# Tuning the density of W3MoSi7Ge (Cm) through the biaxial strain in the (001) plane

To find the biaxial strain in the (001) plane at which W3MoSi7Ge (Cm) attains a density of 9.536 g/cm³, within 0.030 g/cm³, we performed a series of PET-MAD-S 1.6 calculations with UPET 0.3.1. Since runs are possible only at -1.2, 0, +1.2 and +2.4 %, the answer is restricted to these values.

At +2.4 %, the initial run gives 9.041 g/cm³. It is known that stretching a crystal usually lowers its density. As the current result was too low, this pointed to +1.2 % as the next setting, and the run there gave 9.209 g/cm³. The straight line defined by the last two results crosses the target at approximately -1.1 %, so the next run was made at -1.2 %, the nearest available setting. It yields 9.547 g/cm³. This is close enough to the target of 9.536 g/cm³ to fall within the tolerance, which ended the search.

For completeness, every run discussed in this section is collected in the following table, arranged in the order in which it was carried out.

| strain (%) | density (g/cm³) |
|---|---|
| 2.4 | 9.041 |
| 1.2 | 9.209 |
| -1.2 | 9.547 |